Finding the biaxial strain in the (0001) plane that gives GaSb (wurtzite) a chosen band gap

Using PBE0 in VASP, we look for the biaxial strain in the (0001) plane that gives GaSb (wurtzite) a band gap of 1.34 eV, within 0.01 eV. The structures used here are not relaxed with the present method but had been relaxed earlier with PBEsol. For this question the available settings are -1, -0.5, 0 and +0.5 %, and the answer must be drawn from among them.

Starting at -1 %, we find 1.57 eV. A value that is too high at the very edge of the range leaves only one side to search. Of the settings on that side, -0.5 % comes next. It gives 1.50 eV. The last two runs, joined by a straight line, point to roughly +0.64 %. At +0.5 %, the nearest available setting, the result is 1.35 eV. This is close enough to the target, and no further run is needed.